For BaFe2AsP (I4mm), we look for the biaxial strain in the (110) plane that gives a strain normal to the plane of -1.41 %, accepting a deviation of 0.20 %. The runs are done with UPET at the PET-MAD-S 1.6 level. For this question, only the settings -3, -1.5, +1.5 and +3 % are open to us in the runs.

Run 1 is made at -3 %. Result: 1.83 %.

Known from physics: a crystal that is stretched in a plane usually gets thinner across it. With the current value too high, the search moves to +1.5 % and obtains -0.79 %.

From a linear estimate through the two most recent runs, the target should lie at about +2.6 %. The next run is at +3 %, the nearest available setting, and gives -1.53 %.

With this, the target of -1.41 % is met within the tolerance, and the search stops.

The table that follows records each run in turn, in the order of execution.

```
strain (%)  normal strain (%)
-3                       1.83
1.5                     -0.79
3                       -1.53
```